Which strain along [1-100] under uniaxial stress gives GaS (P6_3/mmc) a minimum direct gap of 1.579 eV, within 0.010 eV? Runs with PBEsol+D3(BJ) in GPAW settle the question. Before these calculations, the structures had been relaxed with PBE+D3(BJ). Calculations are available only at the following settings: -1.5, -0.75, 0, +0.75 and +1.5 %.

Starting at 0 %, the value comes out as 1.548 eV. The result lies below the target, and one run cannot show which way to move. The run at +1.5 % gives 1.403 eV. The change moved away from the target. A run on the other side, at -1.5 %, gives 1.682 eV. Since the results at -1.5 % and 0 % bracket the target, a run at -0.75 % comes next and gives 1.616 eV. The target of 1.579 eV falls between the results for -0.75 % and 0 %, which are neighbours among the available settings. Neither result is within the tolerance, so the search ends without a match. The nearest value, 1.548 eV, comes from 0 %, and linear interpolation places the target at about -0.34 %.

The complete sequence of runs is summarised below.

| strain (%) | minimum direct gap (eV) |
|---|---|
| 0 | 1.548 |
| 1.5 | 1.403 |
| -1.5 | 1.682 |
| -0.75 | 1.616 |